### Dependence of the elastic constant C11 of K2S (antifluorite) on pressure

The question addressed is at which pressure the elastic constant C11 of K2S (antifluorite) comes to 57.0 GPa, within 1.0 GPa. It is answered with PBEsol calculations in Quantum ESPRESSO. No settings other than 0, 2, 4, 6 and 8 GPa can be used for runs.

The initial calculation is performed at 4 GPa and yields 51.4 GPa. A second run at 2 GPa is needed, because the first value is too low and one run gives no direction. It yields 44.6 GPa. A straight line through the last two runs reaches the target at about 5.6 GPa. The nearest available setting, 6 GPa, gives 57.7 GPa. The result is close enough to 57.0 GPa, so the search is ended. In total, three runs were made.